Using PBE in VASP, I vary the biaxial strain in the (10-10) plane until the minimum direct gap of MgCd2S3 (P6_3mc) is 1.43 eV to within 0.01 eV. I can only run the calculations at -1, 0, +1 and +2 %.

Run 1 at 0 %: 1.59 eV. Above target. One run is not enough to choose a direction, so next is +1 %, giving 1.51 eV. Drawing a straight line through the last two points puts the target near +2.0 %. At +2 %, the nearest available, the result is 1.43 eV. This one is within tolerance: 1.43 eV at +2 %, after three runs.